Target: a band gap of 0.9 eV ± 0.2 eV. Candidates: 9 crystals that contain scandium. Method: evGW0@r2SCAN, VASP 6.6.1, one candidate per run. Before these calculations, all structures were relaxed with r2SCAN.

Known mean atomic mass of the candidates:

| candidate | mean atomic mass (u) |
|---|---|
| Sc2AlInN4 (C2/m) | 36.0 |
| Sc2CuAgO4 (P-6m2) | 40.7 |
| ScTaO4 (C2/c) | 48.3 |
| Sc2In2N3F3 (C2) | 41.9 |
| LaYSc2O6 (P4/mmm) | 41.4 |
| ScIn3C3 (P6_3/mmc) | 60.8 |
| ScGaAg2S4 (I-42m) | 57.3 |
| Sc2In2As3F3 (C2) | 60.1 |
| LaScAl2O6 (P-3m1) | 33.4 |

Within crystals that contain scandium, the mean atomic mass and the band gap have so far tended to move in opposite directions, those with a higher mean atomic mass mostly having a smaller band gap. This informs the selection.

1. Sc2In2N3F3 is calculated first, giving a band gap of 3.1 eV.
2. This is too high, so a crystal with a higher mean atomic mass is taken next: ScGaAg2S4, with 57.3 u. It gives 3.0 eV.
3. Since the value lies above the target, ScIn3C3 is chosen for its higher mean atomic mass of 60.8 u. Its result is 0.9 eV.

This is the crystal that was sought, and the search ends.